Target: Debye temperature of 338.55 K, tolerance 7.00 K, among 12 crystals that contain silver. Debye temperature is computed per candidate, using MACE-MPA-0 in MACE 0.3.16. For each candidate, volume per atom is already known from earlier calculations:

| candidate | volume per atom (Å³) |
|---|---|
| Co2AgW (P4/mmm) | 13.38 |
| Mn3Cu5Ag2 (P4/mmm) | 14.02 |
| Sr2AgIO6 (Fm-3m) | 14.75 |
| Ag3AsO3 (R3c) | 14.70 |
| CoAgRu2 (Pmmm) | 14.18 |
| TlAgS (Pnma) | 25.74 |
| NiAg2PtSi4 (Pm) | 17.13 |
| AlCuAg2 (P4/mmm) | 15.57 |
| CoAg2Sn (Pmm2) | 17.02 |
| CoAgRu2 (P6/mmm) | 17.03 |
| Al12Ag3Au (Im-3m) | 16.57 |
| TiAlCoAg (P4mm) | 14.62 |

For crystals that contain silver, a larger volume per atom has mostly gone with a lower Debye temperature in earlier results. That trend steers the selection.

1. Run 1, Sr2AgIO6: 315.64 K.
2. The result is below target, so Mn3Cu5Ag2, with a smaller volume per atom of 14.02 Å³, is next. It gives 269.18 K.
3. Mn3Cu5Ag2 moves away from the target despite its volume per atom. The rule of thumb is only rough. Result too low. Next candidate Co2AgW, volume per atom 13.38 Å³, smaller than before. Result 340.36 K.

Target met. This crystal ends the search after three runs.